This search looks for the pressure that gives ZrC (rock salt) a volume per atom of 12.77 Å³, allowing 0.02 Å³. All runs are done in VASP with r2SCAN. For this search, runs are limited to 0, 1.5, 3 and 6 GPa.

The search starts at 0 GPa, which gives 13.09 Å³. So far the result is too high. It is known that pressure lowers the volume per atom. The next setting is therefore 1.5 GPa, and it yields 13.00 Å³.

Fitting a straight line to the last two results puts the target near 5.3 GPa. The run is made at 6 GPa, the nearest available setting, and gives 12.77 Å³. This is within the tolerance of the target, and the search stops after three runs.